This entry searches for the strain along [111] under uniaxial stress at which the uniaxial stress of BeTe (zinc blende) is 2.4 GPa, allowing 0.2 GPa. PBEsol calculations in Quantum ESPRESSO supply the values. The calculations can be set up at -2, -1, +1 and +2 %, and at no other settings.

I start at −1 %, which gives −1.2 GPa. The value so far is too low. Since more stretching needs more tensile stress, the next run moves to +2 %, which gives 2.3 GPa. That is close enough to the target of 2.4 GPa, and the search stops after two runs.